# Search over biaxial strain in the (001) plane for a set density in Zn5HgSe6 (Pm)

The question is at what biaxial strain in the (001) plane the density of Zn5HgSe6 (Pm) reaches 5.746 g/cm³, to within 0.010 g/cm³. It is answered by calculations with Stillinger-Weber in LAMMPS. For reference, the available settings are -1, 0, +1 and +2 %, and no others.

First run at 0 %: 5.874 g/cm³. Because stretching a crystal usually lowers its density, and the current value is too high, +2 % is the setting to try next. It gives 5.743 g/cm³. That is near enough to 5.746 g/cm³. Search finished after two runs. For the record, interpolation gives about +1.95 % as the setting for exactly 5.746 g/cm³.